Search for Li2S (antifluorite): at what thickness of a film with (110) faces is the ionisation energy equal to 5.211 eV, within 0.010 eV? Each run is a PBE calculation in GPAW. Runs are available only at 4, 6.1, 8.1 and 10.1 Å.

At 6.1 Å, the first run gives 5.311 eV.

Too high. A second run at 8.1 Å shows which way to go. It gives 5.371 eV.

The last step moved away from the target. A run on the other side, at 4 Å, gives 5.207 eV.

This meets the target of 5.211 eV. No further runs.